Screening of crystals of three elements for a chosen volume per atom

Here the question is which of 14 crystals of three elements reaches a volume per atom of 17.345 Å³ within 0.800 Å³, answered by calculating one candidate at a time with PBE in the unnamed plane-wave code.

The table that follows gives the mean atomic mass of each candidate, known in advance.

```
candidate	structure	mean atomic mass (u)
GaIn6Sb7	R3m	115.07
HfSi2N4	Cc	41.53
Mn2AlGa	Pmmm	51.65
AlBN2	P3m1	16.45
Al5Sb2P3	R3m	47.14
Si5SnC6	P3m1	27.60
GaInAs2	P-4m2	83.60
Mn2HgSi	P4/mmm	84.64
Y4Bi3Sb	Pm-3m	138.04
In2SbP	Cm	95.59
Mg3InB	Pm-3m	39.71
SrPbCl4	R-3m	72.77
GaAlP2	P3m1	39.66
Pd2SnBi	P-6m2	135.13
```

Among crystals of three elements, a higher mean atomic mass has mostly gone with a larger volume per atom in earlier results, and the choice of candidates follows this trend.

1. Calculation starts with Al5Sb2P3, which gives 24.308 Å³.
2. The value lies above the target. The search therefore moves to AlBN2, whose mean atomic mass of 16.45 u is lower, and obtains 8.318 Å³.
3. Joining the last two results by a straight line gives an estimated mean atomic mass of about 33.78 u, and GaAlP2, with 39.66 u, is the closest candidate left. Its result is 20.887 Å³.
4. A linear estimate from the last two results places the target near a mean atomic mass of 33.12 u, so Si5SnC6, at 27.60 u the closest among those left, is calculated next. It yields 11.420 Å³.

At the end of the search, no candidate matched. The results so far, combined with the rule that guided the selection, narrow the expected mean atomic mass to values between 27.60 u and 39.66 u. No candidate left untried falls within these bounds. The closest result, 20.887 Å³, was obtained for GaAlP2 over four runs in total.